Finding the biaxial strain in the (0001) plane that gives AlGa6As4P3 (R3m) the wanted density

Task: find the biaxial strain in the (0001) plane at which the density of AlGa6As4P3 (R3m) reaches 4.68 g/cm³, within 0.01 g/cm³. Each trial is a PBEsol calculation in VASP 6.6.1. You may choose from -1, 0, +1 and +2 %, and no other settings are possible.

The search begins at 0 %, which gives 4.61 g/cm³. So far the result is too low, and it is known that stretching a crystal usually lowers its density. The search therefore continues with -1 % and obtains 4.68 g/cm³. With this, the result is within the tolerance and we stop after two runs.